Selecting one of the crystals that contain chlorine by its density

Among 11 crystals that contain chlorine, I searched for one whose density equals 5.72 g/cm³ to within 0.10 g/cm³, using AM05 calculations in SIESTA, one candidate at a time. I used the already known mean atomic masses of the candidates, collected in the following table.

```
candidate,structure,mean atomic mass (u)
K2FeCuCl6,P4/mmm,41.0
Mg4SbNCl2,I-4m2,38.0
CsCl,CsCl type,84.2
Li2ClF,P4/mmm,17.1
GeSnSbCl,Amm2,87.1
CsGeCl3,cubic perovskite,62.4
CaCl2,fluorite,37.0
Rb2PdCl4,P4/mmm,59.9
SnClF,P4/nmm,57.7
Na3Li2Cl5,C2/m,26.0
LaClO,P4/nmm,63.5
```

I picked the next candidate using a trend seen in earlier results for crystals that contain chlorine, where those with a higher mean atomic mass mostly also have a higher density.

The density of LaClO, the first candidate, is 5.51 g/cm³.

To raise the result, I turned to CsCl, which has a higher mean atomic mass of 84.2 u. Its result is 3.97 g/cm³.

Against the rule of thumb, CsCl moved the result away from the target. The mean atomic mass evidently does not determine the outcome alone, and the search continued. Since the result falls short of the target, the next candidate has a higher mean atomic mass. I took GeSnSbCl (87.1 u) and obtained 5.76 g/cm³.

With this result, the crystal meets the target value 5.72 g/cm³, and no further candidates were needed.